**Finding the share of In replaced by Al that gives In2AsP (Cm) the lattice parameter a we want**

I searched for the share of In replaced by Al at which the lattice parameter a of In2AsP (Cm) is 21.96 Å, give or take 0.05 Å, using r2SCAN in VASP. Only 0, 16.7, 66.7, 83.3 and 100 % are available as settings for these runs.

The run at 66.7 % came first, with 21.02 Å. The value was below the target, so I added a run at 100 % to see the direction. That gave 20.48 Å.

The step moved away from the target, so the next run was at 16.7 %, on the other side, giving 21.81 Å. The last two runs, joined by a straight line, point to roughly 7 %. I used 0 %, the closest available, and it gave 22.07 Å. Neither of the adjacent settings 0 % and 16.7 % gets within the tolerance, although 21.96 Å lies between what they give. The best of them is 0 %, with 22.07 Å. By linear interpolation the target would be reached at about 7 %, which is not one of the available settings.